Here we want to know what share of Nb replaced by V brings the volume per atom of TaNb5N6 (P-62m) to 10.238 Å³, within a tolerance of 0.060 Å³. Each step is a calculation with PBEsol using VASP. Keep in mind that runs can only be done at the following settings: 0, 20, 60, 80 and 100 %.

Starting at 80 %, the result is 9.088 Å³.
That is too low. With only one run, we do not yet know which way to go, so a second run is made at 100 %. It gives 8.718 Å³.
Using a straight line through the two latest results, the estimate is about 18 %. The closest setting we can use is 20 %, and it yields 10.118 Å³.
That moved toward the target but fell short. The next run is at 0 %, further along, and gives 10.432 Å³.
At the end we have to accept that no setting fits. The target, 10.238 Å³, falls between the results for the neighbouring settings 0 % and 20 %, and neither is within the tolerance. Closest is 20 %, at 10.118 Å³. If we join the two results with a straight line, it crosses the target at about 12 %.

Here is a summary of all the runs, arranged in the order in which they were performed.

| share replaced (%) | volume per atom (Å³) |
|---|---|
| 80 | 9.088 |
| 100 | 8.718 |
| 20 | 10.118 |
| 0 | 10.432 |